What we set out to find was the biaxial strain in the (10-10) plane that brought the maximum zone-centre phonon frequency without LO shift of SrRu2O6 (P-31m) to 650.3 cm⁻¹ within 0.7 cm⁻¹, using PET-MAD-S 1.6 calculations in UPET. Only the settings -1.6, -0.8, 0, +0.8 and +1.6 % are admissible for the calculations.

Our first try was at 0 %, which came out at 648.6 cm⁻¹. The value so far was too low. One point could not tell us the direction, so a second run at -1.6 % was needed, and it gave 656.3 cm⁻¹.

Since -1.6 % and 0 % bracketed the target, we ran at -0.8 %, in between, and got 650.7 cm⁻¹. So we had hit the target within the tolerance and stopped. For exactly 650.3 cm⁻¹, interpolating between the runs gave a setting of about -0.648 %.